The aim was to find the number of layers at which the ionisation energy of GaS (P6_3/mmc) reached 6.554 eV, within 0.030 eV. This was determined by calculations with r2SCAN in GPAW. Structural relaxation had been carried out earlier with a different method, PBE+D3(BJ). Calculations could be carried out only at 1, 2, 3 and 4 layers.

The run at 3 layers came first and gave 6.054 eV.

The value lay below the target. Since a single run gave no direction, a second was made at 1 layer, giving 6.563 eV.

This met the tolerance, and the search stopped after two runs.